Screening crystals of space group R-3m that contain chlorine for a target mean nearest-neighbour distance

The aim is to identify which of 13 crystals of space group R-3m that contain chlorine has a mean nearest-neighbour distance of 3.31 Å, within 0.04 Å. The mean nearest-neighbour distance is calculated for one candidate at a time, using r2SCAN in VASP 6.6.1.

The table below gives the known mean atomic mass of every candidate.

```
candidate   mean atomic mass (u)
CsKCl2                     60.73
Sr2NCl                     56.17
Li5Cl2F3                   16.26
K3NaCrCl6                  36.82
LiCuCl2                    35.35
Ba2AsCl                    96.26
Cs2LiScCl6                 53.04
CuBiCl4                    69.05
Cu2H3ClO3                  23.73
K4VBiCl12                  46.76
Rb2LiInCl6                 50.54
LiAgCl2                    46.43
NaCuCl2                    39.36
```

Previous calculations on crystals of space group R-3m that contain chlorine show a tendency for the mean nearest-neighbour distance to be larger when the mean atomic mass is higher. This tendency informs the choice of the next candidate.

The first calculation is carried out for NaCuCl2 and yields a mean nearest-neighbour distance of 2.62 Å.

This is too low, so a crystal with a higher mean atomic mass is chosen next: CuBiCl4, with a mean atomic mass of 69.05 u. It gives 2.42 Å.

Contrary to expectation, the result for CuBiCl4 is further from the target. The mean atomic mass alone does not account for the behaviour, and the search continues. Since the result falls short of the target, the next candidate should have a higher mean atomic mass. Ba2AsCl, at 96.26 u, is selected and yields 3.28 Å.

This is the crystal that was sought, and the search concludes here.